The task is to find the pressure at which the volume per atom of Pd2Pt2Si3Ge (Pm) reaches 15.11 Å³, within 0.08 Å³. This is answered by calculations with PET-OMat-S in UPET. Only the settings 0, 5, 10, 15 and 20 GPa are available for the runs.

The search begins at 0 GPa, where the result is 15.62 Å³. With the value too high, the choice of the next setting follows from physics: pressure lowers the volume per atom. The run at 5 GPa gives 15.14 Å³. The target is thus met within the tolerance, and the search concludes after two runs.